For Zr5C2N3 (C2/m), we look for the strain along [100] under uniaxial stress at which the volume per atom equals 12.73 Å³ within a tolerance of 0.01 Å³. The answer is found by running SevenNet-0 calculations in SevenNet at several settings. Runs can be carried out at -0.75, 0, +0.75 and +1.5 % and at no other settings.

Starting at 0 %, the value obtained is 12.68 Å³. The result up to here was too low. Given that stretching a crystal usually gives it more volume, the appropriate next setting was +1.5 %, and it gave 12.77 Å³.

A linear estimate from the last two runs places the target near +0.83 %, so the next run is made at the nearest available setting, +0.75 %. It yields 12.73 Å³. With this the search was complete, since the result is within the tolerance.